At what share of Pt replaced by Rh does the volume per atom of Pt (fcc) come to 14.044 Å³, to within 0.080 Å³? I looked for it with PBEsol, run in VASP 6.6.1. At the moment the only settings I can compute are 0, 25, 50, 75 and 100 %.

I started at 50 %. That gives 14.242 Å³. The value is above the target. With a single run the direction is unclear, so I tried 25 %. That gives 14.632 Å³. Wrong direction. At 100 %, on the other side, the result is 13.494 Å³. The linear estimate from the last two runs is about 64 %. I used 75 %, the closest setting, and got 13.856 Å³. I ran out of settings to try. The target of 14.044 Å³ is bracketed by 50 % and 75 %, which sit next to each other. Neither result is close enough. The best available is 75 %, at 13.856 Å³. Drawing a straight line between the two results, the target would fall at about 63 %.